For CdHgTeS (P3m1), the strain along [0001] under uniaxial stress is sought at which the mean nearest-neighbour distance equals 2.605 Å to within 0.001 Å. The runs are done with AM05 in SIESTA. The available settings are limited to -1.2, 0, +1.2 and +2.4 %.

The search starts at 0 %, which gives 2.607 Å. So far the value was too high. The next setting, -1.2 %, lies on the side indicated by the fact that stretching a crystal usually moves its atoms apart. Its result was 2.605 Å. This is within the tolerance. The search ends after two runs.